At which biaxial strain in the (0001) plane would the strain normal to the plane of CaCd2P2 (P-3m1) come to 1.44 %, within 0.10 %? We answered this with LDA runs in Quantum ESPRESSO. Only the settings -2, -1, +1 and +2 % were accessible to the calculations.

A first run at +1 % gave −0.70 %.

−2 % came next and gave 1.49 %. It was chosen because the value had been too low and a crystal that is stretched in a plane usually gets thinner across it. This met the target of 1.44 % within the tolerance after two runs in total.